The target is a strain normal to the plane of -0.579 % ± 0.100 % for BaTiO3 (cubic perovskite). The biaxial strain in the (001) plane is varied and each setting is evaluated with PBE in ABINIT. Calculations are available only at the following settings: -1.6, -0.8, +0.8 and +1.6 %.

The first setting, -1.6 %, yields 1.235 %.

The current value is too high. Since a crystal that is stretched in a plane usually gets thinner across it, the next run uses +0.8 % and gives -0.571 %. As this is within tolerance of the target value, no further runs are needed.